### Finding the right share of Hf replaced by Ti for a chosen volume per atom in HfSe2 (CdI2 type)

We look for the share of Hf replaced by Ti that gives HfSe2 (CdI2 type) a volume per atom of 22.77 Å³, within 0.20 Å³. Each run is an optPBE-vdW calculation in VASP. Runs were possible at a fixed set of settings only. These were 0, 25, 50, 75 and 100 %.

A first calculation at 50 % gives 24.65 Å³.

That is too high. One run does not show which way to go, so we try 25 %. It gives 25.49 Å³.

This made things worse. A run on the other side, at 75 %, gives 23.80 Å³.

This is closer, but not there yet. We push on to 100 % and get 22.90 Å³.

This is close enough to the target of 22.77 Å³. The search stops after four runs.